Calculations with LDA in CP2K 2026.2, one candidate at a time, should find which of 12 crystals of two elements has a maximum zone-centre phonon frequency without LO shift of 654.9 cm⁻¹ within 10.0 cm⁻¹. For each candidate, the mean nearest-neighbour distance is already known from earlier calculations:

| candidate | structure | mean nearest-neighbour distance (Å) |
|---|---|---|
| GaP | wurtzite | 2.34 |
| HgS | zinc blende | 2.53 |
| MnSi2 | I4/mmm | 2.39 |
| Al4Cu | Ccce | 2.42 |
| InCl | Cmcm | 2.80 |
| GaSb | wurtzite | 2.62 |
| NiSi2 | fluorite | 2.31 |
| SnC | wurtzite | 2.14 |
| LaS | rock salt | 2.89 |
| MnS | rock salt | 2.45 |
| SiSn | zinc blende | 2.56 |
| GaAs | wurtzite | 2.43 |

Earlier results for crystals of two elements show that those with a larger mean nearest-neighbour distance mostly have a lower maximum zone-centre phonon frequency without LO shift, and this guides the choice of the next candidate. The first candidate, InCl, gives 142.3 cm⁻¹. The value falls short, so the search moves to a smaller mean nearest-neighbour distance. SnC, at 2.14 Å, returns 661.6 cm⁻¹. That matches the target of 654.9 cm⁻¹, and the search stops after two runs.